At what biaxial strain in the (001) plane does the mean nearest-neighbour distance of Si (Ia-3) reach 2.3323 Å, within 0.0008 Å? We answer this with SCC-DFTB calculations in DFTB+. The settings open to us are limited to -2, -1, 0, +1 and +2 %.

Starting at 0 %, we obtain 2.3392 Å. Stretching a crystal usually moves its atoms apart, as is well established. With the value too high, the search moves to -1 % and obtains 2.3353 Å. The last two points, joined by a straight line, meet the target at about -1.8 %. We used -2 %, the nearest setting, which gives 2.3319 Å. That is within the tolerance of the target, so the search stops here.